Using PBEsol in VASP, we searched for the biaxial strain in the (110) plane that brings the mean nearest-neighbour distance of InAs (zinc blende) to 2.6297 Å, with a tolerance of 0.0010 Å. The set of settings we were able to run comprises -1.5, -1, -0.5 and 0 % and nothing else.

At 0 %, the first calculation returned 2.6378 Å. The value obtained so far was too high, and since stretching a crystal usually moves its atoms apart, the search moved to -0.5 %, which gave 2.6302 Å. Since this is within the tolerance, the search was complete.